The goal: among 14 crystals of space group P6_3/mmc, find a refractive index of 2.782. Within 0.040 is fine. The refractive index comes from PBEsol, run in VASP, candidate by candidate. First, the band gap of each candidate. These come from earlier calculations.

| candidate | band gap (eV) |
|---|---|
| CsMgBr3 | 4.1 |
| Li3As | 0.5 |
| LiYO2 | 3.4 |
| K3Mo2BrO7 | 3.1 |
| YCuO2 | 2.7 |
| YTlS2 | 1.3 |
| CsCdBr3 | 2.8 |
| TiO2 | 3.3 |
| KNbO2 | 1.2 |
| Rb2S | 2.0 |
| LiNbO2 | 1.7 |
| LuAlO3 | 3.4 |
| CsZnBr3 | 3.2 |
| LaSeF | 1.6 |

Earlier results on crystals of space group P6_3/mmc tell us something. Band gaps and refractive indices mostly move in opposite directions there. A larger band gap points to a lower refractive index. That guides the search.

We start with LiYO2. Its refractive index comes out at 1.864.

The value is too low, so we move to a smaller band gap. We take YTlS2 (1.3 eV) and get 2.764.

So this is the crystal we were looking for.